# Finding a target maximum zone-centre phonon frequency without LO shift among crystals of space group P-6

We search 12 crystals of space group P-6 for a maximum zone-centre phonon frequency without LO shift of 368.67 cm⁻¹ within 10.00 cm⁻¹, running PET-OMat-S in UPET on one candidate after another.

For each candidate, the bulk modulus is known from earlier calculations and appears in the following table.

| candidate | bulk modulus (GPa) |
|---|---|
| Ta2NbN3 | 299 |
| Ta2MoN3 | 306 |
| Ni3Pt3Si2Ge | 191 |
| Mg5Co9As7 | 125 |
| CdW6PbSe6 | 43 |
| Ta2WN3 | 322 |
| ZrCrN2 | 200 |
| ZrVRuN3 | 234 |
| Nb3Co3Si2Ge | 194 |
| Si3Sn3P8 | 49 |
| Ta2CrN3 | 275 |
| TiPt6Si2 | 202 |

Among crystals of space group P-6, those with a higher bulk modulus mostly have a higher maximum zone-centre phonon frequency without LO shift, according to earlier results. We use this to choose the next candidate.

1. First, ZrVRuN3 yields 615.51 cm⁻¹.
2. That is too high, so the next candidate has a lower bulk modulus: Mg5Co9As7, at 125 GPa. It gives 314.83 cm⁻¹.
3. Too low. The next choice is Ni3Pt3Si2Ge, with a higher bulk modulus of 191 GPa, and it returns 367.70 cm⁻¹.

This crystal meets the target of 368.67 cm⁻¹, so the search ends after three runs.